**Locating a chosen effective hole mass among crystals of four elements**

Which of 11 crystals of four elements has an effective hole mass of 1.870 mₑ, within 0.080 mₑ? To find out, the effective hole mass is calculated with PBE+D4 in VASP for one candidate at a time. Geometries were taken from an earlier relaxation with PBEsol. The table that follows lists the band gap of each candidate, taken from earlier calculations.

```
candidate,band gap (eV)
MgZn4Te2Se3 (R3m),0.83
MgAlInO4 (R3m),2.68
LaIn2BiO6 (R32),2.00
AlIn5AsP5 (P3m1),0.54
Ag2HIO (Pnma),1.25
LaAl2BiO6 (R32),2.78
MgZnCd2O4 (Pm),0.59
Cu2HIO (Pnma),0.65
MgCd4Te2Se3 (R3m),0.41
MgAl4HgO8 (F-43m),2.50
MgZnAl4O8 (F-43m),4.51
```

Among crystals of four elements, a larger band gap has mostly gone together with a larger effective hole mass in earlier results, and the search makes use of this.

A first calculation, for AlIn5AsP5, yields an effective hole mass of 0.160 mₑ.

Below the target as it is, this result calls for a crystal with a larger band gap. The choice falls on LaAl2BiO6, with 2.78 eV, which gives 1.819 mₑ.

Here the target of 1.870 mₑ is met, and the crystal in question has been found after two runs.